### A target density among crystals of three elements

Among 13 crystals of three elements, the aim is to find one whose density equals 7.97 g/cm³ to within 0.20 g/cm³. Candidates are calculated one after another with SevenNet-l3i5 in SevenNet. The table below lists each candidate together with its mean atomic mass, which is known beforehand.

| candidate | structure | mean atomic mass (u) |
|---|---|---|
| GeSnO4 | I4_1/a | 43 |
| SrZrO3 | Imma | 45 |
| Ti3AlC | Pm-3m | 37 |
| Na3VO4 | I-42m | 23 |
| MgZn3Se4 | R-3m | 67 |
| CaHF | half-Heusler | 20 |
| La3GaO | Pm-3m | 100 |
| MgSnN2 | R3m | 43 |
| MnBO3 | R-3c | 23 |
| VAlGe | Fdd2 | 50 |
| ScCdGe | P6_3mc | 77 |
| PdPtTe4 | P2_1/c | 135 |
| Sc4In3N7 | C2/m | 44 |

For crystals of three elements, earlier results indicate that the mean atomic mass and the density mostly rise together: a higher mean atomic mass tends to accompany a higher density. The choice of candidates follows this. Starting with VAlGe, the density is found to be 5.72 g/cm³. To raise the value, the next candidate is ScCdGe, with a higher mean atomic mass of 77 u. Its result is 6.22 g/cm³. Because the result is too low, La3GaO is calculated next. Its mean atomic mass of 100 u is higher, and it yields 6.49 g/cm³. The result lies below the target. The search therefore moves to PdPtTe4, whose mean atomic mass is higher at 135 u, and obtains 8.94 g/cm³. After four runs, the search is closed without a result. The rule used to guide it, combined with the values found, requires a mean atomic mass between 100 u and 135 u, and none of the candidates not yet tried lies in that range. Of the crystals computed, PdPtTe4 came closest, with 8.94 g/cm³.